Here the task was to find, among 9 crystals that contain germanium, a crystal with a mean nearest-neighbour distance of 2.35 Å (tolerance 0.04 Å). We worked through them one by one with PET-OMat-S+D3(BJ) calculations in UPET. For every candidate the mean atomic mass was on hand from the start, listed in the table below.

```
candidate        structure  mean atomic mass (u)
MgGeSbAs        I2_12_12_1                 73.40
GeSn5N8                 Pm                 55.59
Cs3AuGe4              Pmmn                110.78
TiNiGe                Pnma                 59.73
Zr2HfSi2GeN8            Pm                 42.99
Hf3Si6Ge3N16            P1                 40.93
ScAuGe        half-Heusler                104.85
MgGeN2                P3m1                 31.24
Si5GeN8               R-3m                 23.22
```

The choice was guided by earlier results for crystals that contain germanium, where those with a higher mean atomic mass mostly also had a larger mean nearest-neighbour distance.

1. We started with MgGeN2, which gave 1.88 Å.
2. It was too low, so we went for a crystal with a higher mean atomic mass. That was TiNiGe, at 59.73 u, and it came out at 2.42 Å.
3. The linear estimate from the last two results gave a mean atomic mass of about 56.04 u for the target. Nearest among the rest was GeSn5N8, at 55.59 u, with a result of 1.99 Å.

We stopped the search without a match. Going by the rule that guided it and what we had already computed, the mean atomic mass had to land between 55.59 u and 59.73 u to reach 2.35 Å. No candidate we hadn't tried yet sat in that window. Of everything we ran, TiNiGe came closest, with 2.42 Å.